Search over strain along [001] under uniaxial stress for a chosen band gap in MgZnO2 (Cm)

Aim: find the strain along [001] under uniaxial stress at which MgZnO2 (Cm) has a band gap of 1.815 eV, within 0.007 eV. Calculations with PBE in VASP. Settings that can be run are limited to 0, +1.5, +3 and +4.5 %.

Starting at 0 %, the result is 1.863 eV. The starting setting was the end of the available range, and its value was too high. The search can move in one direction only. Next: +1.5 %, giving 1.831 eV. Same direction, further: run at +3 %, giving 1.795 eV. +1.5 % and +3 % are adjacent settings. The target 1.815 eV lies between their results, but neither is within tolerance. Closest: +1.5 %, with 1.831 eV. Linear interpolation between the two reaches the target at about +2.2 %.